The density of states near the Fermi level of 14 crystals of four elements is calculated one by one with PBEsol (GPAW) until one reaches 0.21 states/eV per atom within 0.03 states/eV per atom. Candidates with their volume per atom, as calculated before:

| candidate | volume per atom (Å³) |
|---|---|
| TiTa2NbN4 (P2/m) | 10.22 |
| Ba2MnHgO4 (P4/mmm) | 18.02 |
| In2AgAuPd2 (P3m1) | 17.07 |
| Ti3Ni3SiGe2 (P-6) | 13.30 |
| HfTiCrN3 (I4mm) | 9.99 |
| Mg2ZnTeSe2 (P-3m1) | 21.32 |
| Zr3Co3SiGe2 (P-62m) | 14.78 |
| Sr2CoWO6 (Fm-3m) | 12.14 |
| Ga2BSb2As (Imm2) | 22.76 |
| Al2Cu2Au3Pd2 (P3m1) | 14.83 |
| MnNiRhSi (F-43m) | 12.23 |
| ZrTi2NbSi4 (Pmmm) | 15.35 |
| RuWCN (P6_3mc) | 10.23 |
| Cu3Ag3GeSn (Pmm2) | 15.46 |

Guide for the search: in earlier results for crystals of four elements, density of states near the Fermi level mostly falls as volume per atom rises, a larger volume per atom going with a lower density of states near the Fermi level.

The first candidate, Al2Cu2Au3Pd2, gives 0.34 states/eV per atom. Too high, so the search moves to a larger volume per atom. In2AgAuPd2, with 17.07 Å³, gives 0.39 states/eV per atom. Away from the target with In2AgAuPd2, contrary to what volume per atom suggested. Continuing the search. Since the value exceeded the target, the next candidate was chosen with a larger volume per atom. The calculation for Mg2ZnTeSe2 (21.32 Å³) yielded 0.12 states/eV per atom. To bring the result up, Ba2MnHgO4 is calculated next, with a smaller volume per atom of 18.02 Å³. It gives 0.20 states/eV per atom. This crystal fits. No further candidates checked.